At which biaxial strain in the (110) plane does the mean nearest-neighbour distance of ZnCd6S7 (I-4m2) reach 2.476 Å, within 0.002 Å? This is answered by calculations with Stillinger-Weber in LAMMPS. The possible settings for a run are limited to -3, -2, -1 and 0 %, so the answer has to be found among these values.

Run 1 is made at −1 %. It gives 2.480 Å. Because stretching a crystal usually moves its atoms apart, a result that is too high tells us which side to search next. The protocol takes −2 % and obtains 2.470 Å. No available setting meets the target. The neighbouring settings −2 % and −1 % give results on either side of 2.476 Å, yet both fall outside the tolerance. Of the two, −1 % comes closest at 2.480 Å, and linear interpolation places the target at about −1.4 %.